Target: an effective hole mass of 0.172 mₑ, within 0.030 mₑ, among 12 crystals of space group R3m. Candidates are calculated one at a time with PBEsol in VASP 6.6.1. For each candidate, the band gap is already available from earlier calculations. Values are listed below.

```
candidate   band gap (eV)
Cs2TeI3Cl3           1.87
Tl3AsS3              0.72
ScAlB2N4             2.26
Ga5As4P              0.62
Al4GaP5              1.39
MgZn4Hg3S8           0.79
Si5Ge9               0.37
Al4Sb3As             0.39
Al5Sb4As             0.39
Sc2In2BN5            0.86
Mg2Zn3Se5            1.50
NbCu3SeS3            1.54
```

Earlier results for crystals of space group R3m show that those with a larger band gap mostly have a larger effective hole mass. This guides the choice of candidates.

The search begins with ScAlB2N4, which gives 0.759 mₑ. Too high. Next is Al4GaP5, with the smaller band gap of 1.39 eV, giving 0.316 mₑ. Above target. Sc2In2BN5, whose band gap is smaller at 0.86 eV, gives 0.688 mₑ. The result for Sc2In2BN5 moved away from the target, against the rule of thumb. Band gap is not all that counts. The search continues. A candidate with a smaller band gap should bring the value down. The next one is Si5Ge9, whose band gap is 0.37 eV, and it gives 0.116 mₑ. The value is too low. Al4Sb3As, with a larger band gap of 0.39 eV, comes next and gives 0.180 mₑ. This crystal satisfies the search for 0.172 mₑ. Total: five runs.